Search for a target formation energy among crystals of space group Fd-3m that contain carbon

Among 9 crystals of space group Fd-3m that contain carbon, I want the one whose formation energy comes to −0.70 eV/atom within 0.04 eV/atom. The formation energy is calculated with PBEsol in Quantum ESPRESSO, candidate by candidate.

The mean atomic mass is already known for every candidate:

```
candidate	mean atomic mass (u)
Nb2CN	53
V2C	38
ZrHfC2	73
TiNbC2	41
RbOs2C6	60
Hf2CN	96
TiTaC2	63
Ti2C	36
Zr2CN	52
```

For crystals of space group Fd-3m that contain carbon, earlier results suggest that the formation energy is mostly lower where the mean atomic mass is higher. I pick candidates on that basis.

For Zr2CN, the first candidate, the formation energy is −1.50 eV/atom. Too low. I switch to a lower mean atomic mass, choosing Ti2C at 36 u: −0.72 eV/atom. It matches −0.70 eV/atom within the tolerance, so this is the crystal I wanted.